The aim is the strain along [010] under uniaxial stress that brings the band gap of ZrTiO4 (Cm) to 5.54 eV, within 0.01 eV. Calculations with GLLB-SC in GPAW 26.7.0 answer this. Before the calculations, each structure was relaxed with PBEsol. The accessible settings are limited to -1.6, -0.8, 0 and +1.6 %.

Starting at +1.6 %, the result is 5.42 eV. The first run, at the limit of the available settings, gave too low a value. Only the settings on one side are left, and -0.8 % is tried next: 5.51 eV. A linear estimate from the last two runs puts the target at about -1.60 %. The nearest setting available is -1.6 %, which gives 5.54 eV. The result matches the target of 5.54 eV within tolerance, and no further runs are needed.